The pressure that brings the band gap of Si3Ge (P2_1/m) to 0.676 eV ± 0.006 eV is sought, using HSE03 in VASP. Structural relaxation was done separately, with PBE, before these runs. The answer must come from runs at 0, 1.5, 3 and 4.5 GPa, since these are the only settings that can be computed.

The search begins at 0 GPa, with a result of 0.720 eV. The first run already used a setting at the end of the range, and its value came out too high. That leaves only the settings on one side of it, so the next run uses 1.5 GPa. It gives 0.687 eV. Right direction, too short a step. At 3 GPa the result is 0.655 eV. Look at 1.5 GPa and 3 GPa. No other setting lies between them. The target of 0.676 eV falls between their results. But both results miss the tolerance. So the search ends with 1.5 GPa as the closest, at 0.687 eV. Drawing a straight line between the two results gives about 2.0 GPa.